The workflow calculates the estimated Vickers hardness of 12 crystals of space group P3m1, one at a time. It stops when a result lies within 0.30 GPa of 9.05 GPa. The calculations use PET-OMat-S in UPET.

For each candidate, the bulk modulus is already known from earlier calculations. The table shows these values.

| candidate | bulk modulus (GPa) |
|---|---|
| Ga6Sb3As2P | 51.50 |
| Ge4SnC | 59.30 |
| B4PN3 | 259.42 |
| AlIn2Sb2P | 44.92 |
| Al6Sb3As2P | 57.19 |
| AlGaBAs3 | 75.38 |
| Ga3P2N | 87.47 |
| Al2GaIn3N6 | 143.90 |
| In6Sb3As2P | 42.09 |
| Al2GaAsN2 | 113.87 |
| GaB2PN2 | 180.76 |
| Al3AsP2 | 76.63 |

For crystals of space group P3m1, earlier results show a trend. Where the bulk modulus is higher, the estimated Vickers hardness is mostly higher. The choice of candidates follows this trend. Ge4SnC is calculated first. It gives 4.07 GPa. The value is too low. Al2GaIn3N6 is calculated next, because its bulk modulus of 143.90 GPa is higher. The result is 10.87 GPa. The linear estimate through the last two points is a bulk modulus of about 121.26 GPa. No remaining candidate matches it exactly. Al2GaAsN2 is nearest, at 113.87 GPa, and gives 9.21 GPa. The target of 9.05 GPa is met by this crystal. The search stops after three runs.